The task is to find the pressure at which the density of WCS (C2/m) reaches 10.66 g/cm³, within 0.02 g/cm³. This is answered by calculations with PBE in VASP. A run may be performed at each of the settings 0, 2.5, 5, 7.5 and 10 GPa, but at no other setting.

The search begins at 0 GPa, where the result is 10.55 g/cm³. With the value too low, the choice of the next setting follows from physics: pressure raises the density. The run at 5 GPa gives 10.78 g/cm³. A linear estimate from the last two results places the target at about 2.4 GPa. The closest setting available, 2.5 GPa, gives 10.67 g/cm³. This is within the tolerance, and the search ends here.